Searching among crystals of three elements for a chosen minimum direct gap

Among 14 crystals of three elements, is there one whose minimum direct gap comes to 2.01 eV, within 0.10 eV? The minimum direct gap of each candidate is worked out in turn, using SCAN in VASP 6.6.1. Each structure had first been relaxed with r2SCAN, a separate method from that used for the calculations themselves.

The mean atomic mass of each candidate is already known, and is listed below.

| candidate | structure | mean atomic mass (u) |
|---|---|---|
| TaNO | C2/m | 70.32 |
| GaIn5P6 | P-4m2 | 69.14 |
| CaZnO2 | I4_1/amd | 34.36 |
| Zr2TiO6 | I4/mmm | 36.26 |
| Zr3TiO8 | Pmm2 | 37.46 |
| AlInO3 | R-3c | 37.96 |
| Na3Ag3As2 | R-3m | 67.80 |
| GaAl3N4 | Cm | 25.84 |
| Zn2CdS3 | I-4m2 | 56.56 |
| HfSn3O8 | Cmmm | 55.22 |
| MgGeO2 | Pnma | 32.23 |
| Al2HgS4 | I-4 | 54.68 |
| SiGeO4 | P321 | 27.45 |
| SnSiO4 | Pmma | 35.13 |

Among crystals of three elements, a higher mean atomic mass has usually gone together with a smaller minimum direct gap. That pattern steers the search. The first candidate is CaZnO2, with a minimum direct gap of 3.56 eV. That is too high, so the next candidate should have a higher mean atomic mass: Zn2CdS3, with 56.56 u. It gives 2.07 eV. This crystal is the one the search set out to find.